For ZnPtO2 (P4/nmm), we searched for the biaxial strain in the (001) plane yielding a mean nearest-neighbour distance of 2.051 Å within 0.002 Å, with each run calculated at the rev-vdW-DF2 level in VASP. Runs can be carried out only at -2.25, -1.5, -0.75 and 0 %, with no intermediate settings.

We began at -1.5 %, which yields 2.039 Å. With the current value too low, the choice of the next setting follows from the fact that stretching a crystal usually moves its atoms apart. Accordingly, 0 % is calculated next and yields 2.061 Å. A straight line through the last two runs reaches the target at about -0.68 %. The nearest available setting is -0.75 %, which gives 2.050 Å. The target is met at -0.75 %, where we obtain 2.050 Å, after a total of three runs.